Finding the pressure that gives Y (hcp) a chosen longitudinal speed of sound

At what pressure does the longitudinal speed of sound of Y (hcp) come to 3.757 km/s, within 0.007 km/s? I answered this with PET-OMAD-S calculations in UPET 0.3.1. In practice, runs were possible at the following settings and no others: 0, 1, 2 and 4 GPa.

I started at 0 GPa, which gives 3.708 km/s. The first run used the setting at one end of the available range, and the value it gave was too low. This meant that only the settings on one side of it were left to try, so the next run used 1 GPa, which gave 3.728 km/s.

A linear estimate based on the last two runs gives about 2.4 GPa. The nearest available setting is 2 GPa, and there the result is 3.756 km/s. This is close enough to 3.757 km/s to meet the tolerance, and so the search ended.